The question here is which pressure brings the mean nearest-neighbour distance of PbS (rock salt) to 2.954 Å, within 0.003 Å. I ran PET-OMAD-S in UPET to find it. The available runs cover 0, 1, 2, 3 and 4 GPa and nothing in between.

Starting at 1 GPa, I obtain 2.934 Å.

At this point the value was too low, and it is known that pressure usually brings the atoms closer together. Following that, I tried 0 GPa, which gave 2.952 Å. That is close enough, so no further runs were needed.